The mean nearest-neighbour distance of AlInCdO4 (R3m) is to reach 1.9924 Å, within 0.0010 Å, by a suitable choice of pressure. Calculations with MACE-MPA-0+D3(BJ) in MACE find it. The available settings are limited to 0, 1.5, 3, 4.5 and 6 GPa.

A first run at 4.5 GPa yields 1.9869 Å. So far the result is too low, and pressure usually brings the atoms closer together. This points to 3 GPa, which gives 1.9925 Å. Close enough to 1.9924 Å, within the tolerance. Done.